Tuning the density of NbRuO4 (Cmmm) by biaxial strain in the (100) plane

At which biaxial strain in the (100) plane does the density of NbRuO4 (Cmmm) come to 6.17 g/cm³? The answer is found by calculations with PBE in VASP. A deviation of up to 0.01 g/cm³ is accepted. Runs are possible only at the following settings: 0, +0.8, +1.6 and +2.4 %.

A first calculation is made at 0 %. It returns 6.23 g/cm³. The value so far is too high. Since stretching a crystal usually lowers its density, the next setting is taken from the side this points to. That setting is +0.8 %. It gives 6.16 g/cm³. The result is close enough to the target. The search finishes after two runs.